### Finding the pressure at which CdTe (wurtzite) reaches a given lattice parameter c

At which pressure does the lattice parameter c of CdTe (wurtzite) reach 7.33 Å, within 0.01 Å? Calculations with PBEsol in VASP answer this. We can run at 0, 1.5, 3, 4.5 and 6 GPa and at no other setting.

The run at 0 GPa comes first and gives 7.52 Å. 1.5 GPa is run next, because the value is too high and pressure usually shortens the lattice parameters. It gives 7.44 Å. A linear estimate from the last two runs puts the target at about 3.6 GPa, so we run the closest setting, 3 GPa, and get 7.38 Å. A straight line through the last two runs reaches the target near 4.2 GPa. The nearest available setting, 4.5 GPa, gives 7.32 Å. This lies close enough to the target of 7.33 Å, and the search is complete after four runs.